One of 17 crystals that contain tellurium is wanted whose Fermi velocity is 4.9 ×10⁵ m/s within 0.2 ×10⁵ m/s. The Fermi velocity comes from LDA runs in GPAW 26.7.0, one crystal per run. Before the property calculations, each structure was relaxed with r2SCAN.

The mean atomic mass of each candidate is already known:

```
candidate  structure  mean atomic mass (u)
CrTe       NiAs type                 89.80
Ga2TeS          R-3m                 74.78
CdTe       NiAs type                120.00
CoTe       NiAs type                 93.27
GaAuTe2        P-3m1                130.47
NiTe       NiAs type                 93.15
PdTeSe          P3m1                104.33
CuBiTe2         R-3m                131.93
ZnPtTeSe      P4/mmm                116.76
CdSiTeC          R3m                 70.03
HgPtTeSe      P4/mmm                150.56
CdPtTeSe      P4/mmm                128.52
Cd2TeS        P4/mmm                 96.12
AgSbTeSe         R3m                109.05
In2TeS          R-3m                 97.32
BeTe       NiAs type                 68.31
AuSbTeSe         R3m                131.33
```

The mean atomic mass serves as a guide here, since earlier results for crystals that contain tellurium show that a higher mean atomic mass mostly comes with a higher Fermi velocity.

We start with GaAuTe2 and obtain 7.2 ×10⁵ m/s. The result is above the target. We move to a lower mean atomic mass and take PdTeSe (104.33 u), which gives 5.9 ×10⁵ m/s. Linear estimate: mean atomic mass ≈ 84.22 u. Closest remaining candidate: CrTe, at 89.80 u. Result: 3.5 ×10⁵ m/s. A straight line through the last two results puts the target at a mean atomic mass of about 98.28 u. Nearest among the rest is In2TeS (97.32 u), which gives 7.1 ×10⁵ m/s. The linear estimate is a mean atomic mass of about 92.72 u. Of the remaining candidates, NiTe comes closest with 93.15 u, and it gives 5.0 ×10⁵ m/s. This is the crystal that was looked for. Total: five runs.